We want to find the pressure at which Lu3YNi4Sb4 (P-43m) has a change in volume per atom of -2.665 %, give or take 0.300 %. To get there, we run PBEsol in the unnamed code. The runs are limited to 3, 6, 9 and 12 GPa, with nothing in between.

At 9 GPa, the result is -6.955 %. We're under the target. To see which way things go, we try 3 GPa, and that gives -2.634 %. So we're within the tolerance, and that ends the search.